A search of crystals of three elements for a given volume per atom

Which of 11 crystals of three elements reaches a volume per atom of 25.6 Å³, within 0.8 Å³? Candidates are calculated one after another with optB86b-vdW in VASP 6.6.1. Mean atomic mass is already known for each candidate:

| candidate | mean atomic mass (u) |
|---|---|
| ZrVC2 (R-3m) | 41.55 |
| Al2CuRu3 (P4/mmm) | 70.12 |
| TiMoN2 (P-3m1) | 42.96 |
| BaTiO3 (R3m) | 46.64 |
| In2Ni3Pd (P-6m2) | 85.36 |
| Bi4Te3S3 (R3m) | 131.49 |
| Al2RhRu (P4/mmm) | 64.49 |
| Fe2PdPt (P4/mmm) | 103.30 |
| TiTaC2 (P4/mmm) | 63.21 |
| Y3Mg2Sn (P-3m1) | 72.34 |
| CsTlCl3 (cubic perovskite) | 88.73 |

In earlier results for crystals of three elements, the mean atomic mass and the volume per atom mostly rise together. A candidate with a higher mean atomic mass is therefore expected to have a larger volume per atom.

The first candidate is BaTiO3, with a volume per atom of 12.9 Å³.

CsTlCl3 follows, chosen for its higher mean atomic mass of 88.73 u. Result: 33.1 Å³.

A straight line through the last two results puts the target at a mean atomic mass of about 73.10 u. Closest among those left is Y3Mg2Sn (72.34 u), which gives 26.1 Å³.

That meets the target within the tolerance. This crystal is the one sought, and the search ends here.